Among 13 crystals that contain scandium, we look for a formation energy of -0.947 eV/atom, within 0.100 eV/atom, by computing one candidate at a time with PBE in VASP 6.6.1. For every candidate, the mean atomic mass is already known and appears in the table below.

| candidate | mean atomic mass (u) |
|---|---|
| Na2ScTa2O8 (P4/mmm) | 44.7 |
| NaScF4 (R-3m) | 24.0 |
| Y2Sc3N5 (C2/m) | 38.3 |
| Ba2ScNbO6 (Pmm2) | 50.9 |
| ScInFeS4 (Imma) | 49.1 |
| Sc4AlGa3N8 (P-4) | 33.0 |
| LaSc2AlN4 (I-4m2) | 39.0 |
| ScTaS2 (P-6m2) | 72.5 |
| Sc4GeO8 (C2/m) | 29.3 |
| ScSn2 (I4_1/amd) | 94.1 |
| Sc3Mn2Pd4Pb6 (Immm) | 127.6 |
| ScNi6AsP3 (P-6m2) | 51.4 |
| Ca2ScAuO4 (P4/mmm) | 48.3 |

In earlier results for crystals that contain scandium, crystals with a higher mean atomic mass mostly show a higher formation energy. The search relies on this trend.

We start with Sc4GeO8 and obtain a formation energy of -3.023 eV/atom. To bring the value up, we move to ScSn2, which has a higher mean atomic mass (94.1 u). Its result is -0.472 eV/atom. A linear estimate from the last two results places the target near a mean atomic mass of 82.0 u. The nearest remaining candidate, ScTaS2 with 72.5 u, yields -0.957 eV/atom. The crystal thus meets the target of -0.947 eV/atom, and no further candidate is needed.